Target: a band gap of 1.33 eV ± 0.01 eV for SnSe (Pnma). Runs with LAK in VASP vary the number of layers until the target is met. These calculations use structures relaxed earlier with rev-vdW-DF2. Runs are possible only at 1, 2, 3 and 4 layers.

At 4 layers, the first result is 1.17 eV.
The opening run takes an extreme setting. Its value comes out too low, so only the settings on one side stay in play. Next is 3 layers, which gives 1.21 eV.
The change points the right way but falls short. We continue to 2 layers and get 1.28 eV.
The direction is right, but the step is too short. At 1 layer, the value becomes 1.33 eV.
The value falls within the tolerance. No further run is needed.